We look for a crystal with an electron affinity of 4.963 eV, within 0.070 eV, among 16 single layers, calculating one candidate after another with PBE in Quantum ESPRESSO 7.5. The crystal structures had already been relaxed with PBE+D3(BJ) before these calculations were made.

For each candidate, the band gap has already been calculated. Those values are as follows.

| candidate | band gap (eV) |
|---|---|
| Bi2Se3 | 1.0 |
| Bi2Te3 | 1.1 |
| WS2 | 1.9 |
| Hf3Te2SeS3 | 0.2 |
| MgBr2 | 4.9 |
| MoS2 | 1.8 |
| PtSe2 | 1.3 |
| Bi2TeSe2 | 1.2 |
| HfS2 | 1.3 |
| YCl3 | 5.0 |
| PtS2 | 1.8 |
| MnBi2Te2Se2 | 0.5 |
| HfNCl | 2.2 |
| HfSeS | 0.8 |
| CdI2 | 2.4 |
| WSe2 | 1.6 |

Earlier results for single layers show that those with a larger band gap mostly have a smaller electron affinity, which helps to guide the choice.

For Bi2TeSe2, the first crystal calculated, the electron affinity is 4.718 eV. That is too low, so the next candidate should have a smaller band gap: HfSeS, with 0.8 eV. It gives 4.960 eV. That settles it: this is the crystal that meets the target of 4.963 eV.